Which of 8 sheets that contain zirconium has a work function of 5.09 eV, within 0.03 eV? We calculate the work function for one candidate at a time, with rVV10 in the unnamed code. For each candidate, earlier calculations provide the mean nearest-neighbour distance. We list these values below.

| candidate | form | mean nearest-neighbour distance (Å) |
|---|---|---|
| Zr2TiWTe8 | single layer | 2.83 |
| ZrHfV2Se8 | 2 layers | 2.59 |
| ZrHfTe2Se2 | 2 layers | 2.78 |
| Zr2Te3Se | 2 layers | 2.84 |
| Zr3TiTe8 | single layer | 2.88 |
| ZrSnS4 | 5 layers | 2.59 |
| ZrTaSn2Se8 | 2 layers | 2.68 |
| Zr2TiTe6 | 2 layers | 2.87 |

Earlier results for sheets that contain zirconium show that those with a larger mean nearest-neighbour distance mostly have a smaller work function. We use this to guide the choice. We start with Zr2TiTe6. The result is 5.04 eV. The result lies below the target. The next candidate needs a smaller mean nearest-neighbour distance. We take Zr2Te3Se (2.84 Å) and get 5.09 eV. Zr2Te3Se gives 5.09 eV, which meets the target of 5.09 eV. We stop after two runs.